The task: find, among 10 films with (11-20) faces, a crystal whose surface energy comes within 0.070 J/m² of 1.838 J/m². VASP 6.6.1 computes one candidate after the other with PBEsol.

Earlier work has calculated the mean nearest-neighbour distance for all candidates. The table lists them.

```
candidate         crystal structure    film  mean nearest-neighbour distance (Å)
AuSn(11-20)               NiAs type   6.5 Å                                 2.80
RbBa2PCl2(11-20)              P-6m2   4.5 Å                                 3.04
Al2GaSb3(11-20)                P3m1   4.4 Å                                 2.62
WSiC2(11-20)                    R3m   9.3 Å                                 1.90
Al3Ga2Sb5(11-20)                R3m   8.7 Å                                 2.65
AlN(11-20)                 P6_3/mmc  16.5 Å                                 1.90
Cu2SnBi(11-20)                P-6m2   6.4 Å                                 2.60
ScInO3(11-20)                   R3m   5.1 Å                                 1.99
SiC(11-20)                NiAs type   5.7 Å                                 1.87
AlGa2AsP2(11-20)               P3m1   9.8 Å                                 2.35
```

For films with (11-20) faces, earlier results link the two properties in opposite directions: where the mean nearest-neighbour distance is larger, the surface energy is mostly lower. That pattern steers the search.

First up is RbBa2PCl2(11-20), yielding 0.359 J/m². Since the value lies below the target, we choose ScInO3(11-20) for its smaller mean nearest-neighbour distance, 1.99 Å. Its result is 1.258 J/m². Too low. We turn to SiC(11-20), whose mean nearest-neighbour distance is smaller at 1.87 Å, and obtain 1.862 J/m². This crystal fits the target, and the search finishes after three runs.